Here the target is a mean nearest-neighbour distance of 2.3526 Å, within 0.0200 Å. There are 12 crystals that contain platinum to choose from. We work through them one at a time with PBE in the unnamed code. The mean atomic mass is already known for every candidate. It is listed below.

| candidate | structure | mean atomic mass (u) |
|---|---|---|
| Sr4AuPt3As4 | P6_3/mmc | 119.36 |
| TiPtSi2 | Pmc2_1 | 74.78 |
| PdPtSiGe | Pm | 100.55 |
| AuPtSnBi | P3m1 | 179.94 |
| Pt4Bi3Sb5 | R3 | 168.00 |
| Al5NiPt2Ru2 | P4mm | 78.59 |
| LuZrAu3Pt | Cm | 175.36 |
| PtRu11 | Pmm2 | 108.90 |
| MnFe2Co2NiPdPt | R3m | 80.59 |
| La3GdPt4Bi4 | P-43m | 182.52 |
| Pd2Pt | I4/mmm | 135.97 |
| Co2PtSi6 | Immm | 53.50 |

We use a rule from earlier results for crystals that contain platinum. A higher mean atomic mass usually comes with a larger mean nearest-neighbour distance. This guides the choice.

1. Our first choice is AuPtSnBi. The calculation gives 2.8069 Å.
2. A lower mean atomic mass should bring the value down. So we try TiPtSi2, at 74.78 u. The result is 2.4327 Å.
3. That is too high. So we pick a crystal with a lower mean atomic mass: Co2PtSi6, whose mean atomic mass is 53.50 u. It gives 2.3460 Å.

That is the crystal we wanted. It took three runs.